This search looks among 14 crystals of space group P6_3/mmc for one with a volume per atom of 25.98 Å³, within 0.80 Å³. Candidates are calculated one by one with r2SCAN in VASP. The mean atomic mass is known for all candidates. It is listed below.

| candidate | mean atomic mass (u) |
|---|---|
| Hf2O | 124.3 |
| GaAs | 72.3 |
| InAs | 94.9 |
| CuI | 95.2 |
| SnSe2 | 92.2 |
| Sc2Al | 39.0 |
| Hf | 178.5 |
| ZnS | 48.7 |
| AlAs | 51.0 |
| CdTe | 120.0 |
| Pb | 207.2 |
| HgTe | 164.1 |
| Ni2Si | 48.5 |
| Zr | 91.2 |

Among crystals of space group P6_3/mmc, a higher mean atomic mass mostly goes with a larger volume per atom. This follows from earlier results and guides the search.

First, SnSe2 is calculated. The result is 23.20 Å³. The result is below the target. The next choice is CdTe, with a higher mean atomic mass of 120.0 u. It gives 34.20 Å³. By a linear estimate, the target needs a mean atomic mass of about 99.2 u. Among the remaining crystals, CuI is closest at 95.2 u. Its result is 30.07 Å³. Since the value is too high, we move to a lower mean atomic mass. The candidate is InAs (94.9 u), which gives 27.59 Å³. This search closes without a result. The target is 25.98 Å³. The results so far place the wanted mean atomic mass between 92.2 u and 94.9 u. No untried candidate has a value there. The best result was 27.59 Å³, for InAs.